At which share of P replaced by As does the effective hole mass of SiP2O7 (P2_1/c) reach 2.386 mₑ, within 0.004 mₑ? This is answered with PBEsol calculations in GPAW. The available settings are 25, 50, 75 and 100 %. Runs at other values are not possible.

Run 1 is at 75 %. It gives 2.354 mₑ. This is too low, and one run does not show which way to go, so a second run is made at 50 %. It gives 2.384 mₑ. The result falls within the tolerance. No further runs are needed.